The search for a specified band gap among crystals that contain caesium

Using HSEsol in VASP, we calculate the band gap of one candidate after another from 11 crystals that contain caesium until one comes within 0.30 eV of 1.21 eV. All structures had first been relaxed with PBEsol, and the calculations were then done on them. The mean atomic mass is already known for every candidate and is listed in the table below.

```
candidate	structure	mean atomic mass (u)
CsTlF2	P4/mmm	93.82
Cs4NiPdSb4	C2/m	118.38
Cs2MgZnF6	Fm-3m	46.95
CsNiCl3	P6_3/mmc	59.59
Cs6CuAuO2	P-6m2	109.00
CsLu2AsC	P4mm	113.96
Cs2LaAgCl6	Fm-3m	72.53
Cs2NiO2	I4/mmm	71.30
CsMgF3	cubic perovskite	42.84
CsKNiF6	F-43m	38.30
CsCu2Br3	Cmcm	83.29
```

For crystals that contain caesium, previous results indicate that the band gap is mostly smaller where the mean atomic mass is higher. The search makes use of this when choosing the next crystal. The search begins with CsKNiF6, for which the calculation gives 4.15 eV. As the result lies above the target, the next choice is Cs2LaAgCl6, with a higher mean atomic mass of 72.53 u. It gives 5.07 eV. Here the rule of thumb fails, as Cs2LaAgCl6 is further from the target. Since mean atomic mass is not all that counts, we proceed with the search. As the result lies above the target, the next choice is CsLu2AsC, with a higher mean atomic mass of 113.96 u. It gives 1.26 eV. Since this agrees with 1.21 eV, the crystal sought has been found, after three runs.